Problem: at which pressure does the density of TiMoSiC (R3m) reach 6.073 g/cm³, to within 0.009 g/cm³? We answer this with PBEsol calculations in GPAW 26.7.0. Keep in mind that calculations are available only at 0, 1.5, 3 and 6 GPa, so the answer has to be one of these settings.

The calculation at 1.5 GPa comes out at 6.024 g/cm³. So far the result is too low. Recall that pressure raises the density. Following that, we try 6 GPa next and obtain 6.157 g/cm³.

A straight line through the last two runs reaches the target at about 3.2 GPa. The nearest available setting is 3 GPa, which gives 6.069 g/cm³. The result lies within the tolerance, and we are done.